The aim is to find the biaxial strain in the (010) plane at which the band gap of AlIn3AsP3 (Cm) reaches 0.437 eV, within 0.020 eV. This is determined by calculations with LDA in SIESTA. The crystal structures had been relaxed beforehand with r2SCAN. Runs can be performed at -1.2, 0, +1.2 and +2.4 %, and at no other setting.

Starting at 0 %, the calculation returns 0.830 eV.

Too high so far. The direction cannot be inferred from a single run, so the next run is at +2.4 %, with a result of 0.429 eV.

This is within the tolerance, and the search was stopped after two runs.